Question: at which pressure does the lattice parameter a of AlPt (P2_13) reach 4.8619 Å, within 0.0030 Å? Calculations with MEAM in LAMMPS answer it. Runs are possible only at the following settings: 0, 2, 4 and 8 GPa.

At 8 GPa the first run gives 4.8233 Å.

So far the value is too low, and pressure usually shortens the lattice parameters. Hence the next run uses 4 GPa. Result: 4.8490 Å.

Drawing a straight line through the last two results puts the target near 2.0 GPa. The run at 2 GPa, the nearest setting, gives 4.8628 Å.

This lies within the tolerance of the target, so no further run is needed. Total: three runs.

The runs above, listed in the order in which they were carried out:

```json
[
  {"pressure (GPa)": 8, "a (Å)": 4.8233},
  {"pressure (GPa)": 4, "a (Å)": 4.8490},
  {"pressure (GPa)": 2, "a (Å)": 4.8628}
]
```